We look for the biaxial strain in the (0001) plane at which Ge3N4 (P6_3/m) has a minimum direct gap of 1.76 eV, within 0.02 eV, using PBEsol in Quantum ESPRESSO. Structure relaxation had been done separately, with PBE. The set of possible settings is limited to -1.5, -1, -0.5 and 0 %.

Our first run is at 0 %. It yields 1.70 eV.
Starting from an extreme setting gave a value that is too low. That leaves settings on one side only, and the next run, with −0.5 %, gives 1.80 eV.
There is no setting that works here. The target of 1.76 eV falls between the results for −0.5 % and 0 %, two neighbouring settings, and both miss it by more than the tolerance. −0.5 % is nearer, at 1.80 eV. A straight-line estimate gives about −0.30 %.